Using the unnamed code with r2SCAN, a series of runs is made to locate the strain along [001] under uniaxial stress at which the phonon-limited resistivity at 300 K of WSi2 (I4/mmm) matches 9.7 μΩ cm to within 0.1 μΩ cm. It should be borne in mind that the workflow permits runs at -1.5, 0, +1.5 and +3 % alone.

Run one is made at 0 % and gives 10.1 μΩ cm.

Too high so far. A second run, needed to establish the direction, is made at -1.5 % and returns 9.5 μΩ cm. Between the adjacent settings -1.5 % and 0 % the result crosses 9.7 μΩ cm, but neither result is within tolerance, so no available setting qualifies. The closest is -1.5 % (9.5 μΩ cm). Interpolating linearly between them gives an estimate of about -1.0 %.